The aim is to find which of 14 crystals of the Cu3Au type has a linear thermal expansion coefficient at 300 K of 12.33 ×10⁻⁶/K, to within 0.70 ×10⁻⁶/K. The linear thermal expansion coefficient at 300 K is calculated for one candidate at a time with PET-OMAD-S in UPET.

The bulk modulus of each candidate is known from earlier calculations and is listed below.

```json
[
  {"candidate": "AgMo3", "bulk modulus (GPa)": 231.1},
  {"candidate": "TiPd3", "bulk modulus (GPa)": 188.6},
  {"candidate": "TaRh3", "bulk modulus (GPa)": 268.1},
  {"candidate": "Sr3Ca", "bulk modulus (GPa)": 12.9},
  {"candidate": "LaPb3", "bulk modulus (GPa)": 44.5},
  {"candidate": "Ni3Pb", "bulk modulus (GPa)": 161.6},
  {"candidate": "ZrIr3", "bulk modulus (GPa)": 262.6},
  {"candidate": "Cu3Rh", "bulk modulus (GPa)": 179.9},
  {"candidate": "LaIn3", "bulk modulus (GPa)": 58.1},
  {"candidate": "NbRh3", "bulk modulus (GPa)": 249.1},
  {"candidate": "AgPd3", "bulk modulus (GPa)": 158.3},
  {"candidate": "HfIr3", "bulk modulus (GPa)": 273.0},
  {"candidate": "TiIr3", "bulk modulus (GPa)": 295.4},
  {"candidate": "HfAl3", "bulk modulus (GPa)": 105.6}
]
```

The choice is guided by earlier results for crystals of the Cu3Au type, in which a higher bulk modulus usually accompanies a smaller linear thermal expansion coefficient at 300 K.

The first candidate is Sr3Ca, whose linear thermal expansion coefficient at 300 K comes out at 23.70 ×10⁻⁶/K. With the value above the target, a candidate with a higher bulk modulus is needed, and TiPd3 (188.6 GPa) gives 12.44 ×10⁻⁶/K. The result is within tolerance of the target, which identifies this as the crystal sought.